For SiC (wurtzite), the question is which biaxial strain in the (0001) plane gives a band gap of 2.767 eV within 0.020 eV. It is answered with r2SCAN calculations, run in the unnamed code. The choice is limited to -1.5, -0.75, 0, +0.75 and +1.5 %, since these are the only settings at which runs can be made.

The search starts at 0 %, with a result of 2.652 eV. The value is below the target, and a single run does not show which way to go. A second run at +0.75 % gives 2.735 eV. Moving on in the same direction, the next run at +1.5 % gives 2.776 eV. This is close enough to the target to fall within the tolerance, and the search finishes with three runs.

The table below lists every run described above, in the order in which it was made.

<table>
<tr><th>strain (%)</th><th>band gap (eV)</th></tr>
<tr><td>0</td><td>2.652</td></tr>
<tr><td>0.75</td><td>2.735</td></tr>
<tr><td>1.5</td><td>2.776</td></tr>
</table>